This search targets a maximum zone-centre phonon frequency without LO shift of 952 cm⁻¹ (within 30 cm⁻¹) among 9 crystals of space group I-4m2. I calculate candidates one by one with SevenNet-l3i5 in SevenNet 0.13.0.

The mean nearest-neighbour distance of each candidate is known from earlier calculations and is listed in the table below.

| candidate | mean nearest-neighbour distance (Å) |
|---|---|
| ScVSi2O8 | 1.710 |
| AlCuAu2 | 2.743 |
| Si3GeSn2 | 2.535 |
| Ti2Al3N3O4 | 1.943 |
| Hf2SiSnO8 | 1.856 |
| ScTaO4 | 2.008 |
| CoNiPt2 | 2.661 |
| HfTaNiSi2 | 2.511 |
| Ti4AsC | 2.199 |

In earlier results for crystals of space group I-4m2, candidates with a larger mean nearest-neighbour distance mostly showed a lower maximum zone-centre phonon frequency without LO shift. I choose the next candidate accordingly.

For the first candidate, Ti4AsC, the calculation gives 630 cm⁻¹. Too low. A crystal with a smaller mean nearest-neighbour distance comes next, namely Hf2SiSnO8 at 1.856 Å, which gives 912 cm⁻¹. A linear estimate from the last two points gives a mean nearest-neighbour distance of about 1.807 Å. I therefore calculate ScVSi2O8, with 1.710 Å the closest remaining, and get 970 cm⁻¹. This crystal is the one sought, as its value is close enough to 952 cm⁻¹ to meet the tolerance.